Here the goal is a Debye temperature of 181 K, to within 20 K, and the candidates are 13 crystals of space group Fm-3m. Using PBEsol in the unnamed plane-wave code, we calculate them one at a time. The mean nearest-neighbour distance of every candidate is known from previous calculations. Here they are:

```
candidate  mean nearest-neighbour distance (Å)
Ba2TaGaO6                                2.165
Sr2HfSiO6                                2.015
K2WCl6                                   2.594
Ba2LiReO6                                2.102
Cs2GePbI6                                3.209
Sr2LiReO6                                2.066
Ca2LiReO6                                2.039
Ti6AlSnC2                                2.257
BaCa3                                    3.850
NiCu7                                    2.508
Ni6Cu2C                                  1.995
BaTi2PbO6                                2.136
MnFe3                                    2.407
```

Earlier results for crystals of space group Fm-3m offer a useful guide: those with a larger mean nearest-neighbour distance mostly have a lower Debye temperature.

1. First up is Ca2LiReO6, and its Debye temperature is 488 K.
2. The value lies above the target. A crystal with a larger mean nearest-neighbour distance should help, so Cs2GePbI6 (3.209 Å) is next, giving 130 K.
3. That falls short of the target, which points to a smaller mean nearest-neighbour distance. The choice is K2WCl6, with a mean nearest-neighbour distance of 2.594 Å, and it comes out at 173 K.

This crystal fits the target of 181 K, and the search ends here.